Target: a work function of 3.63 eV for Sc4InN5 (C2/m), within 0.01 eV. To get there, the thickness of a film with (100) faces is changed and each run is calculated in CP2K with PBE. All calculations start from structures relaxed with PBEsol. The available settings are 4.6, 9.2, 13.8 and 18.4 Å, and no others can be run.

Run 1, at 18.4 Å, yields 3.42 eV. With the first run at the end of the range and the result too low, the search can only go one way. 13.8 Å comes next and gives 3.45 eV. Right direction, too short a step. The next run at 9.2 Å gives 3.47 eV. Moving further in the same direction, to 4.6 Å, gives 3.63 eV. This meets the target of 3.63 eV. Search ends.